Which thickness of a film with (100) faces gives HfSi (Pnma) a mean nearest-neighbour distance of 2.5635 Å? The tolerance is 0.0010 Å. Runs with PET-OMat-S in UPET settle this. The permitted settings are 3.4, 6.8, 10.3 and 13.7 Å. Runs at other settings are not possible.

At 10.3 Å the result is 2.5732 Å. The target is lower. With one run only, the way to go is unclear. The next run is at 3.4 Å. It gives 2.5501 Å. The runs at 3.4 Å and 10.3 Å lie on either side of the target. A run at 6.8 Å, in between, gives 2.5637 Å. The result matches the target of 2.5635 Å within the tolerance. The search stops after three runs.